Calculations with PET-MAD-S 1.6 in UPET 0.3.1 were run for HgSe (zinc blende) to find the share of Se replaced by S giving a volume per atom of 28.0 Å³, within 0.2 Å³. Runs were limited to 0, 25, 50, 75 and 100 %, and the answer was sought among these settings only.

A first run was made at 0 %. It gave 29.8 Å³. The first result, obtained at the end of the available range, was too high. Only one direction was left to search, and 25 % was tried next. It gave 28.9 Å³. Drawing a straight line through the last two results gave about 50 % for the target. The run at 50 %, the nearest possible setting, gave 27.9 Å³. This was within the tolerance, and the search ended there.